Runs with PBE in VASP are used to find the strain along [100] under uniaxial stress at which Co4SiGe7 (C2) has a volume per atom of 14.31 Å³, to within 0.01 Å³. Calculations are available only at the following settings: -1.5, -0.75, 0, +0.75 and +1.5 %.

The search begins at 0 %, which gives 14.36 Å³.

As the result to date is too high, and because stretching a crystal usually gives it more volume, the search moves to -0.75 %. This gives 14.31 Å³.

As this falls within the tolerance, the search is complete.